The aim was to find the shear strain between [0001] and [1-100] at which the minimum direct gap of SiC (P3m1) reached 3.88 eV, within 0.01 eV. Calculations with HSE06@PBE in GPAW were used. Structure relaxation had been done earlier with PBEsol. Runs were possible only at 0, +1.12, +2.25 and +3.38 %.

A first calculation at 0 % returned 3.90 eV. The search opened at an extreme setting. The value there exceeded the target, so the next run moved inward to +1.12 %, which yielded 3.88 eV. This was close enough to 3.88 eV to end the search. In total it took two runs.